### Adjusting biaxial strain in its plane to obtain a given work function for VAlSe4 (single layer)

For VAlSe4 (single layer), we seek the biaxial strain in its plane that brings the work function to 5.462 eV, allowing a deviation of 0.005 eV. The values come from ABINIT 10.8.3 calculations with PBEsol. Calculations are available at -0.75, 0, +0.75 and +1.5 % and at no other settings.

The search opens with a run at 0 %, which gives 5.503 eV. With only one value, and that one above the target, the direction of the next step is not yet known. A run at +0.75 % is therefore added, giving 5.533 eV. Fitting a straight line to the last two runs gives an estimate of about -1.03 % for the target. With -0.75 % as the nearest available setting, the result is 5.465 eV. With this result inside the tolerance, the search stops here, having taken three runs.

In the table below, the runs are listed once more, in the order in which they were performed.

```json
[
  {"strain (%)": 0, "work function (eV)": 5.503},
  {"strain (%)": 0.75, "work function (eV)": 5.533},
  {"strain (%)": -0.75, "work function (eV)": 5.465}
]
```